What pressure brings the lattice parameter a of AlGa3O6 (Cm) to 12.117 Å, within 0.010 Å? This was settled by calculations with PBE, using VASP. Calculations are restricted to the settings 0, 2, 4 and 8 GPa, and no others can be run.

The search was started at 0 GPa, where 12.377 Å was obtained. The run so far gave a value that is too high, and pressure usually shortens the lattice parameters. This points towards 4 GPa, which was run next and gave 12.244 Å. A linear estimate from the last two runs puts the target at about 7.8 GPa, so the nearest setting available, 8 GPa, was used next. It gave 12.118 Å. This lies within the tolerance, and the search was stopped after three runs.